The question was at which biaxial strain in the (100) plane the volume per atom of SiS2 (Ibam) comes to 23.185 Å³, within 0.080 Å³. We answered it with PBE+D3(BJ) calculations in Quantum ESPRESSO 7.5. Only the settings -2.4, -1.2, 0, +1.2 and +2.4 % can be computed.

The starting point was 0 %, which gave 23.598 Å³. So far the result is too high. It is known that stretching a crystal usually gives it more volume. The search therefore moves to -1.2 %. There the value is 23.213 Å³. This meets the tolerance. In total, the search required two runs.